The goal is a work function of 4.66 eV, within 0.01 eV, and the candidates are 9 films with (110) faces. Calculations with PBEsol in VASP are done for one candidate at a time.

Earlier calculations give the mean nearest-neighbour distance of each candidate, as listed below.

| candidate | crystal structure | film | mean nearest-neighbour distance (Å) |
|---|---|---|---|
| TiAg2Au(110) | P4/mmm | 7.1 Å | 2.7702 |
| FeCo4(110) | I4/mmm | 6.9 Å | 2.4056 |
| FeRu2Sn(110) | Heusler | 4.3 Å | 2.5082 |
| GeBiTe2(110) | P2/m | 9.2 Å | 2.8883 |
| Al2FeIr(110) | Heusler | 8.3 Å | 2.5110 |
| AlInPt(110) | – | 8 Å, In at the surface | 2.5321 |
| WB(110) | I4_1/amd | 6.6 Å | 2.0077 |
| TaNbRu2(110) | P4/mmm | 8.5 Å | 2.6275 |
| SnAs(110) | rock salt | 6.1 Å | 2.8103 |

The selection is guided by a trend seen in earlier results for films with (110) faces: a larger mean nearest-neighbour distance mostly comes with a smaller work function.

1. Starting with GeBiTe2(110), the calculated work function is 4.15 eV.
2. Since the value is too low, the next choice is FeRu2Sn(110), with a smaller mean nearest-neighbour distance of 2.5082 Å. The result is 4.66 eV.

That value is close enough to 4.66 eV, so this crystal is the one sought, found after two runs.